Among 11 crystals of space group P3m1, which one has a minimum direct gap of 0.601 eV, within 0.040 eV? We calculate the minimum direct gap one candidate at a time with PBE+D3(BJ) in ABINIT. For every candidate the mean atomic mass is already known, and here it is:

| candidate | mean atomic mass (u) |
|---|---|
| Ga4Se3S | 68.48 |
| Al3Ga5S8 | 42.88 |
| GaTlSeS | 96.28 |
| Ga3InSe2S2 | 68.26 |
| Ga3InSe4 | 79.98 |
| SnSeS | 76.58 |
| Sn5Se2S8 | 67.20 |
| Ga4TeSe2S | 74.56 |
| Al3SbAs2 | 58.76 |
| Al4Te2SeS | 59.27 |
| Ga4In4Se5S3 | 76.83 |

For crystals of space group P3m1, earlier results show that the mean atomic mass and the minimum direct gap mostly move in opposite directions, with a higher mean atomic mass going along with a smaller minimum direct gap, and that guides the search.

The first candidate is Ga3InSe2S2, with a minimum direct gap of 0.938 eV.

We're above the target, so we pick Ga4In4Se5S3, whose mean atomic mass of 76.83 u is higher. That gives 0.594 eV.

This is the one we wanted, and the search ends after two runs.